### Target density among crystals that contain gallium

The aim was to find which of 12 crystals that contain gallium had a density of 5.397 g/cm³, within 0.200 g/cm³. The density was calculated for one candidate at a time with PBE in VASP.

For all candidates the mean atomic mass was known in advance:

| candidate | mean atomic mass (u) |
|---|---|
| Y2GaH9 (P-3m1) | 21.4 |
| Ga3InSb4 (P-43m) | 101.4 |
| Sc6Ga2InN9 (P-31m) | 36.1 |
| Al3Ga4Sb3As4 (R3m) | 73.2 |
| Al3Ga2Sb5 (R3m) | 82.9 |
| GaPt (P4/mmm) | 132.4 |
| Ga2Au (I4/mcm) | 112.1 |
| Al2Ga2BiAs3 (Pm) | 78.4 |
| GaInO3 (R-3c) | 46.5 |
| Sc2GaIn2Sb5 (Imm2) | 99.8 |
| GaInAsN (R3m) | 68.4 |
| Ga2In2Bi3As (R3m) | 133.9 |

Among crystals that contain gallium, earlier results had shown that the density was mostly higher where the mean atomic mass was higher. The candidates were picked with this in mind.

First, Al2Ga2BiAs3 was calculated: 5.017 g/cm³. The result was too low. Next came Al3Ga2Sb5, with a higher mean atomic mass of 82.9 u, which gave 4.566 g/cm³. Against the rule of thumb, Al3Ga2Sb5 took the result further from the target. The mean atomic mass was clearly not the only factor, and the search continued. Since the value fell short of the target, Sc2GaIn2Sb5, with its higher mean atomic mass of 99.8 u, was taken next, giving 4.702 g/cm³. Too low, so the search moved to a higher mean atomic mass, choosing Ga3InSb4 at 101.4 u. It gave 5.324 g/cm³. This was the crystal that was sought, and the search stopped after four runs.